The task is to find the strain along [001] under uniaxial stress at which GaAlN2 (P-4m2) has a volume per atom of 11.074 Å³, within 0.006 Å³, using PET-OMat-S calculations in UPET 0.3.1. Not every setting is open to calculation. Runs can be carried out at -3, -2, -1 and 0 % only.

Starting at 0 %, the calculation gives 11.189 Å³. It is well established that stretching a crystal usually gives it more volume. Given that the current value is too high, -2 % is the natural next choice, and it yields 11.114 Å³. Drawing a straight line through the last two results points to roughly -3.1 %. The closest setting on offer, -3 %, yields 11.078 Å³. Close enough: the search is complete.